Which of 14 crystals that contain beryllium has a Debye temperature of 245.5 K, within 9.0 K? We calculate the Debye temperature with PET-MAD-S 1.6+D3(BJ) in UPET, one candidate at a time. Here are the values of volume per atom for the candidates, known from earlier calculations.

\begin{tabular}{lrr}
\hline
candidate & structure & volume per atom (Å³) \\
\hline
BeCu2SiSeS3 & Cm & 17.0 \\
Be2HgTe2Se & Imm2 & 24.2 \\
Be2GaCuS4 & I-42m & 16.2 \\
Zn3Be2SeS4 & R3m & 17.8 \\
BeCdSeS & R3m & 20.7 \\
MgBeHgS3 & P3m1 & 20.5 \\
Zn2BeHg3Se6 & Cm & 24.6 \\
Zn2BeHg3Te6 & Cm & 30.3 \\
Be3HgSe2S2 & Pmm2 & 18.0 \\
Be2Cd2SeS3 & Pmm2 & 19.7 \\
ZnBeGaCuS4 & I-4 & 17.4 \\
BeTe & wurtzite & 22.3 \\
Be3CdSeS3 & P3m1 & 17.3 \\
BeCdSeS & P3m1 & 20.6 \\
\hline
\end{tabular}

Earlier results show that, for crystals that contain beryllium, the Debye temperature is mostly lower where the volume per atom is larger. This is the rule we use to pick candidates.

The first candidate is Be2Cd2SeS3, and its Debye temperature comes out at 314.2 K. Too high. The next candidate should have a larger volume per atom, so we pick BeTe, with 22.3 Å³, and get 316.7 K. Here the rule of thumb did not hold, since BeTe moved the result away from the target. The volume per atom is only part of the picture, and the search continues. We are too high, which points to a crystal with a larger volume per atom. With 24.6 Å³, Zn2BeHg3Se6 fits, and it gives 198.5 K. Joining the last two results with a straight line points to a volume per atom of about 23.7 Å³. Among the remaining crystals, Be2HgTe2Se is closest with 24.2 Å³. It yields 246.6 K. So this crystal is the one we were searching for, and we can stop here.